### In search of the right biaxial strain in the (010) plane: the mean nearest-neighbour distance of NiAuSn6Bi2 (C2)

At which biaxial strain in the (010) plane does the mean nearest-neighbour distance of NiAuSn6Bi2 (C2) reach 2.731 Å, within 0.001 Å? Calculations with PBEsol in the unnamed plane-wave code are used to answer this question. Within this study, a crystal can be computed at -2.25, -1.5, -0.75 and 0 % only.

At -1.5 %, the starting point, the calculation returns 2.726 Å. It is well established that stretching a crystal usually moves its atoms apart. As the current result was too low, the setting 0 % was the sensible next choice, and it returned 2.737 Å. A straight line through the previous two results meets the target at approximately -0.82 %. Running at the nearest available setting, -0.75 %, gives 2.731 Å. That is close enough to the target of 2.731 Å, so the search stops after three runs.